Which of 10 crystals that contain niobium has a formation energy of -3.204 eV/atom, within 0.040 eV/atom? The formation energy is calculated with r2SCAN in GPAW, one candidate at a time.

Values of the mean nearest-neighbour distance are available for all candidates from earlier calculations. They are set out in the following table.

| candidate | mean nearest-neighbour distance (Å) |
|---|---|
| NbCu3Se4 (I-42m) | 2.42 |
| TaNbN2 (Pmm2) | 2.22 |
| NbFeBi (half-Heusler) | 2.62 |
| TiNbWSi6 (P2) | 2.53 |
| Nb2Mo2SeS5 (Pm) | 2.43 |
| TiTaNb2Ru4 (Amm2) | 2.67 |
| Ta4NbN5 (P-6m2) | 2.22 |
| Nb2SiN (P4/mmm) | 2.39 |
| NbMoSi2Ge2 (F222) | 2.56 |
| LuNbO4 (P-4m2) | 2.06 |

For crystals that contain niobium, a higher formation energy has mostly been found together with a larger mean nearest-neighbour distance in earlier results, and candidates are chosen on this basis.

The first crystal calculated is NbFeBi, with a formation energy of 0.146 eV/atom.

Too high a value calls for a smaller mean nearest-neighbour distance, and LuNbO4, with 2.06 Å, is calculated next, yielding -3.227 eV/atom.

Accordingly, LuNbO4 is the crystal sought, its value of -3.227 eV/atom meeting the target of -3.204 eV/atom.